A crystal with a formation energy of -2.49 eV/atom, within 0.09 eV/atom, was searched for among 9 crystals of space group Cmmm. To this end, the formation energy was computed with SevenNet 0.13.0, using SevenNet-0, for one candidate at a time. Values of the mean atomic mass, available for all candidates beforehand, are collected below.

```
candidate    mean atomic mass (u)
ZrNb2Pb3O9                  69.51
TiIr3O8                     62.71
Sr2Cl2O                     52.43
Al4CoNiIr2                  76.25
WMo3                       117.92
Sr2Br2O                     70.21
Sr2I2O                      89.01
Fe2Ni2PdPt3                115.09
VFeNi6                      57.37
```

Among crystals of space group Cmmm, a higher mean atomic mass has been found in earlier results to go mostly with a higher formation energy, and the selection was guided accordingly.

1. The calculation for ZrNb2Pb3O9, chosen as the first candidate, yielded -2.10 eV/atom.
2. The value being above the target, the next candidate was TiIr3O8, which has a lower mean atomic mass (62.71 u). It gave -1.32 eV/atom.
3. The value for TiIr3O8 runs against the assumed trend and lies further from the target, which shows that more than the mean atomic mass is involved. Further candidates were considered. Since the value exceeded the target, Sr2Cl2O, with a lower mean atomic mass of 52.43 u, was calculated next, yielding -2.51 eV/atom.

This crystal is therefore the one that was sought, and the search was ended.